### Finding the share of Ga replaced by Al that gives Li2GaRh (F-43m) the wanted density

The question is at which share of Ga replaced by Al the density of Li2GaRh (F-43m) comes to 4.86 g/cm³, within 0.07 g/cm³. It is settled by PBEsol calculations run in GPAW 26.7.0. We can run at 0, 25, 50, 75 and 100 %, nothing in between.

The first run, at 0 %, gives 5.89 g/cm³. 50 % comes next, because the first run, made at an extreme setting, gave too high a value and left settings on one side only. Result: 5.19 g/cm³. The last two runs give a linear estimate of about 74 %. Nearest available: 75 %, with 4.85 g/cm³. This is within the tolerance, so the search ends.

The runs, in the sequence they were carried out:

```
share replaced (%)  density (g/cm³)
0                              5.89
50                             5.19
75                             4.85
```